# Finding the pressure that gives CdTe (zinc blende) a chosen density

For CdTe (zinc blende), we look for the pressure that gives a density of 6.2 g/cm³ within 0.1 g/cm³. The density is calculated with r2SCAN, using VASP. Only the following settings can be used in a run: 0, 1.5, 3 and 4.5 GPa.

We start at 0 GPa. The result is 5.7 g/cm³. At this point the result is too low. It is known that pressure raises the density. Applying this, the next setting is 3 GPa, and the run gives 6.0 g/cm³.

The linear estimate from the last two runs is about 5.0 GPa. At 4.5 GPa, the nearest available setting, the result is 6.2 g/cm³. This result is within the tolerance, and the search ends after three runs.